Which of 13 crystals of space group I4/mmm has an effective electron mass of 1.3 mₑ, within 0.1 mₑ? To find out, we calculate the effective electron mass with r2SCAN in VASP, one candidate at a time. From previous calculations, the candidates have these values of band gap:

| candidate | band gap (eV) |
|---|---|
| CaO2 | 3.48 |
| Al2ClF5 | 5.61 |
| NaAgSe | 1.90 |
| Pb4TeSe2S | 0.48 |
| Ba3Pb2O7 | 0.59 |
| KNaLa2Sn4O12 | 2.35 |
| Rb2K2Br2O | 1.31 |
| Ba2SrSn4PbO12 | 1.88 |
| Cs2AgBiI4Br2 | 1.22 |
| Sc2SO2 | 2.17 |
| Na2La2Si3O10 | 3.38 |
| Gd2TeO2 | 1.43 |
| SiO2 | 6.07 |

Past results for crystals of space group I4/mmm point the way, since a larger band gap in these crystals has mostly come with a larger effective electron mass.

We start with Ba3Pb2O7, which comes out at 0.3 mₑ. The result is below the target, so we turn to a crystal with a larger band gap, namely Ba2SrSn4PbO12 (1.88 eV), which gives 0.2 mₑ. So Ba2SrSn4PbO12 went the wrong way. The rule of thumb does not always hold, and the band gap is only part of the picture. Since the value falls short, we look for a larger band gap and choose Na2La2Si3O10, with 3.38 eV. Its result is 1.2 mₑ. This is the crystal we were looking for.